I wanted to find the thickness of a film with (11-20) faces at which ZnS (P6_3mc) has a minimum direct gap of 3.125 eV, give or take 0.020 eV, and used PBE in SIESTA to get there. Before these calculations, the geometries had already been relaxed with PBEsol. The only settings I can do runs at are 3.8, 5.7, 7.6 and 9.5 Å.

I started at 5.7 Å and got 3.176 eV. The value is above the target, and with a single point I can't tell the direction, so I tried 3.8 Å next, which gives 3.614 eV. That step went the wrong way, so I tried 7.6 Å, on the other side. It gives 3.118 eV. That falls inside the tolerance, and the search took three runs in total.

I've put every run from above into the table below, in chronological order.

```
thickness (Å)  minimum direct gap (eV)
5.7                              3.176
3.8                              3.614
7.6                              3.118
```